**Locating the share of Ti replaced by Hf at which TiO2 (rutile) attains a required mean nearest-neighbour distance**

Using the unnamed code with HSE06, we determined which share of Ti replaced by Hf brings the mean nearest-neighbour distance of TiO2 (rutile) to 1.9596 Å, allowing a deviation of 0.0030 Å. Runs are available at 0, 25, 50, 75 and 100 % and at no other settings.

A calculation at 0 % gives a value of 1.9385 Å.
Since the first run was made at an extreme setting and the value obtained was too low, the remaining settings all lie on one side. Of these, 50 % is the next, and it gives 1.9614 Å.
With the target of 1.9596 Å now matched within the tolerance, the search ends after two runs.
Exactly 1.9596 Å would be expected near 46.1 %, as estimated by interpolation between the runs.